Search over strain along [010] under uniaxial stress for a target minimum direct gap in LaInO3 (Pnma)

Calculations with HSE06@PBE in GPAW were used to establish at which strain along [010] under uniaxial stress the minimum direct gap of LaInO3 (Pnma) comes to 4.08 eV, with a tolerance of 0.01 eV. The geometries were taken from an earlier relaxation with PBE. No settings other than -1.5, 0, +0.75 and +1.5 % are accessible in the calculations.

An initial calculation at 0 % resulted in 4.04 eV. Being below the target, this value calls for a second run to show which way to go. At −1.5 %, 4.09 eV was obtained.

The target of 4.08 eV is thereby met within the tolerance, and the search was stopped. An exact value of 4.08 eV would be expected at approximately −1.200 %, by interpolation between the runs.